Calculations with LDA in SIESTA are used to determine the share of O replaced by S at which CdO (rock salt) attains a density of 7.8 g/cm³, to within 0.1 g/cm³. The calculations, however, can be carried out only at the settings 0, 25, 50, 75 and 100 %, and the answer must therefore be sought among these values.

A first calculation at 0 % yields 8.6 g/cm³. The search began at an end of the available settings, where the result proved too high. With every remaining option on the opposite side, the natural next step was 50 %, and it produced 7.2 g/cm³. The last two runs, joined by a straight line, suggest that the target is reached at about 29 %. We therefore take 25 %, the nearest setting, and obtain 7.9 g/cm³. The result falls within the tolerance of the target, and the search is complete after three runs.